The task is to find the biaxial strain in the (0001) plane at which Sb2TeSe2 (R-3m) has a volume per atom of 27.484 Å³, to within 0.030 Å³. The calculations use LDA in Quantum ESPRESSO. For this question, results exist at 0, +1, +2 and +3 % only.

Run one is made at 0 %. It gives 26.982 Å³. The value so far is too low. Since stretching a crystal usually gives it more volume, the next setting to try is +2 %, which gives 27.471 Å³. This meets the target within the tolerance, and the search stops after two runs.